The aim was to find which of 10 crystals that contain scandium had a minimum direct gap of 2.00 eV, within 0.08 eV. The minimum direct gap was calculated for one candidate at a time with PBEsol in Quantum ESPRESSO 7.5. Each candidate's formation energy, known from previous calculations, is shown in the table below.

```
candidate      structure  formation energy (eV/atom)
ScGaIn2As4          P3m1                      -0.343
Sc2InN3           P2_1/m                      -1.324
Na2ScAuF6          Fm-3m                      -2.509
LiScZr2O6          I-42m                      -3.081
ScAl2InN4            I-4                      -1.145
ScInSi2O7             C2                      -2.804
ScPdP       half-Heusler                      -1.079
Y2Sc2InN5           R-3m                      -1.518
ScTaGe2O6          Fm-3m                      -2.056
ScZr2AgO6          I-42m                      -2.796
```

Previous results for crystals that contain scandium indicated that the minimum direct gap mostly fell as the formation energy rose, those with a higher formation energy having a smaller minimum direct gap. The search followed this.

The calculation for ScPdP, taken first, gave 1.12 eV. The value was below the target. A lower formation energy was needed, and ScTaGe2O6, at -2.056 eV/atom, gave 1.67 eV. By a straight line through the last two points, the target lay at a formation energy of about -2.642 eV/atom. Among the remaining candidates Na2ScAuF6 was nearest (-2.509 eV/atom) and gave 1.17 eV. Against the rule of thumb, Na2ScAuF6 took the result further from the target. The formation energy was clearly not the only factor, and the search continued. Since the value fell short of the target, LiScZr2O6, with its lower formation energy of -3.081 eV/atom, was taken next, giving 3.24 eV. A linear estimate from the last two results pointed to a formation energy of about -2.738 eV/atom. The nearest remaining candidate was ScZr2AgO6 (-2.796 eV/atom), which gave 1.99 eV. This one fell within the tolerance and was taken as the result of the search for 2.00 eV.